We want to find the pressure at which ScTaSn2O6 (Fm-3m) has a mean nearest-neighbour distance of 2.164 Å, to within 0.003 Å. The calculations are done with PBE in SIESTA 5.4.2. No settings other than 0, 5, 10 and 20 GPa can be used for a run.

The starting point is 0 GPa, with a result of 2.181 Å. Known from physics: pressure usually brings the atoms closer together. With the current value too high, the search moves to 10 GPa and obtains 2.148 Å.

Drawing a straight line through the last two results, we expect the target near 5.2 GPa. The closest setting we can use is 5 GPa. It gives 2.163 Å. That is close enough to the target, and no further run is needed.

Below, the runs described in this section are listed in the order in which they were done.

```
pressure (GPa)	mean nearest-neighbour distance (Å)
0	2.181
10	2.148
5	2.163
```